### Biaxial strain in the (10-10) plane required for a target density in SiC (wurtzite)

The target is a density of 3.21 g/cm³ for SiC (wurtzite), within 0.01 g/cm³, and the setting to be found is the biaxial strain in the (10-10) plane. All runs use Vashishta in LAMMPS. Only the settings -1.5, -0.75, 0, +0.75 and +1.5 % can be used for the calculations.

The first run, at 0 %, gives 3.27 g/cm³. With the result too high, the choice of the next setting follows from the fact that stretching a crystal usually lowers its density. Running +0.75 % gives 3.24 g/cm³. The straight line through the last two points crosses the target at about +1.50 %. Running at +1.5 %, the closest available setting, gives 3.21 g/cm³. That is within the accepted range of the target, so the search finishes here.